The task here is to find the strain along [110] under uniaxial stress at which ZrTi3O8 (P-4m2) has a volume per atom of 12.244 Å³, allowing 0.005 Å³ either way. The calculations use rigid-ion Morse in LAMMPS 22 Jul 2025. I can only run the calculation at the following settings: -1.5, -0.75, 0, +0.75 and +1.5 %.

I start with a run at 0 % and obtain 12.215 Å³. My result is too low at this point. Since stretching a crystal usually gives it more volume, the next setting should be +1.5 %. It gives 12.269 Å³. Fitting a straight line through the two latest runs, I estimate +0.81 %. At +0.75 %, the closest setting available, the value is 12.243 Å³. This is within the tolerance, so the search ends here.